Screening crystals of space group C2/m by formation energy

The search covers 9 crystals of space group C2/m and seeks a formation energy of -0.55 eV/atom, within 0.04 eV/atom, using PBE in VASP 6.6.1 for one candidate after another. The table below lists the mean nearest-neighbour distance for each candidate, taken from earlier calculations.

```
candidate,mean nearest-neighbour distance (Å)
Ni3Sn4,2.61
ZrVC2,2.18
TaNbV2O8,2.00
Sc2AlGaN4,2.14
Al4Ni3,2.42
Y6AlGaN8,2.34
Na2In2S3,2.68
Pb6S5O,2.84
FePt3,2.72
```

For crystals of space group C2/m, earlier results link a larger mean nearest-neighbour distance to a higher formation energy in most cases. The choice of the next candidate follows this trend. The first result, for Na2In2S3, is -0.83 eV/atom. Since the value lies below the target, the search picks Pb6S5O, whose mean nearest-neighbour distance of 2.84 Å is larger. It gives -0.58 eV/atom. The crystal therefore fits the target, which ends the search.